Picking one of the crystals of space group P3m1 by its density of states near the Fermi level

Here is the question. Which of these 8 crystals of space group P3m1 has a density of states near the Fermi level of 0.214 states/eV per atom, within 0.030 states/eV per atom? We calculate the density of states near the Fermi level one candidate at a time, with RPBE in PySCF. The geometries were fixed in advance. They had been relaxed with PBE.

Before any run, we have the mean atomic mass of each candidate. It is listed below.

```
candidate,mean atomic mass (u)
Ge3Sn2C3,61.42
Ge3C,57.48
Ge3Pb2C3,83.54
HgSbSe2,120.07
Ge3Sn,84.15
YbMnReSb2,131.54
ReMo,141.08
Si2Ge3C3,38.76
```

Among crystals of space group P3m1, earlier results link the two properties. A higher mean atomic mass mostly comes with a higher density of states near the Fermi level. That guides the next choice.

We start with YbMnReSb2. The result is 0.976 states/eV per atom.

That is too high. So we want a crystal whose mean atomic mass is lower. We take Ge3C, with a mean atomic mass of 57.48 u. It gives 0.166 states/eV per atom.

Draw a straight line through the last two results. It puts the target at a mean atomic mass of about 61.87 u. Of the crystals left, Ge3Sn2C3 comes nearest, at 61.42 u. It gives 0.186 states/eV per atom.

That result falls inside the tolerance. The search ends here with this crystal, after three runs.